## Search among films with (001) faces for a chosen electron affinity

Among 13 films with (001) faces, which has an electron affinity of 3.98 eV, within 0.20 eV? To find out, we calculated the electron affinity of one candidate at a time with LAK in VASP 6.6.1. We did not relax the structures again. They had already been relaxed with PBEsol. The table below gives the band gap for each candidate, as obtained in earlier calculations.

| candidate | crystal structure | film | band gap (eV) |
|---|---|---|---|
| Sc2AlN3(001) | Immm | 18.3 Å | 1.12 |
| BaO(001) | rock salt | 11.2 Å | 2.29 |
| ZrO2(001) | P4_2/mnm | 8.1 Å | 3.59 |
| Ge3Sn3S4O8(001) | – | 8 Å, S at the surface | 1.02 |
| LiCl(001) | rock salt | 15.4 Å | 6.80 |
| SrCO3(001) | Pnma | 12.6 Å | 4.43 |
| ScInN2(001) | I4_1/amd | 4.5 Å | 0.42 |
| KSbO2(001) | C2/c | 11.5 Å | 2.31 |
| PbS(001) | rock salt | 11.8 Å | 1.89 |
| Sr3Zn2S5(001) | – | 15 Å, Zn at the surface | 0.81 |
| Sr3Cd2S5(001) | – | 15 Å, Cd at the surface | 1.13 |
| Ti5Se2O8(001) | – | 12 Å, Se at the surface | 0.77 |
| NbSeBr(001) | F-43m | 10.3 Å | 0.56 |

For films with (001) faces, earlier results indicate that the electron affinity is mostly smaller where the band gap is larger. The choice of candidates follows this trend. Starting with PbS(001), we obtain an electron affinity of 2.67 eV. Since the result is too low, we moved to a smaller band gap and calculated Ti5Se2O8(001) (0.77 eV), obtaining 5.64 eV. From the last two results, a straight line suggests a band gap of about 1.40 eV. The nearest candidate still available is Sr3Cd2S5(001), with 1.13 eV, and its result is 5.20 eV. We ended the search at this point. Both the values obtained so far and the rule used to pick candidates indicate that the wanted crystal should have a band gap between 1.13 eV and 1.89 eV. No candidate left untried lies in this window. The nearest value came from Sr3Cd2S5(001) (5.20 eV).